## Search among crystals that contain lithium for a crystal with a prescribed band gap

It was to be determined which of 11 crystals that contain lithium has a band gap of 3.513 eV within 0.100 eV. Candidates were calculated one after the other using GPAW at the MS2 level. From earlier calculations, the following values of mean nearest-neighbour distance are available for the candidates.

\begin{tabular}{lrr}
\hline
candidate & structure & mean nearest-neighbour distance (Å) \\
\hline
LiGa6Pd & P4/mmm & 2.586 \\
NaLi3H4 & Pm-3m & 2.121 \\
LiH & rock salt & 1.992 \\
LiMg2Au & Heusler & 2.827 \\
LiMgSn & half-Heusler & 2.755 \\
LiInTe2 & P-4m2 & 2.750 \\
LiMg & CsCl type & 2.959 \\
BaLiP & P-6m2 & 2.826 \\
LiCd2Ge & F-43m & 2.905 \\
BaLiAs & P-6m2 & 2.895 \\
LiAlC & half-Heusler & 2.121 \\
\hline
\end{tabular}

In earlier results for crystals that contain lithium, candidates with a larger mean nearest-neighbour distance mostly showed a smaller band gap. The search is directed accordingly.

A first calculation for BaLiAs gave 0.827 eV. The value falls short of the target. Accordingly, LiAlC, whose mean nearest-neighbour distance is smaller at 2.121 Å, was calculated next and yielded 1.035 eV. A result below the target was obtained, so LiH was selected, having a smaller mean nearest-neighbour distance of 1.992 Å. The calculation gave 3.515 eV. The target of 3.513 eV is thus met within the tolerance, and the search is concluded after three runs.